This search looks for the biaxial strain in the (0001) plane that brings the in-plane stress of Al5GaP6 (P31m) to -2.6 GPa (tolerance 0.2 GPa). Calculations use GFN1-xTB in tblite 0.8.0. The available settings are limited to -1.6, -0.8, +0.8 and +1.6 %, and the answer must be sought among these.

First run at -0.8 %: -1.3 GPa. The value so far is too high. Since more stretching needs more tensile stress, the next run uses -1.6 %, which gives -2.7 GPa. That is within the tolerance, so the search stops here after two runs.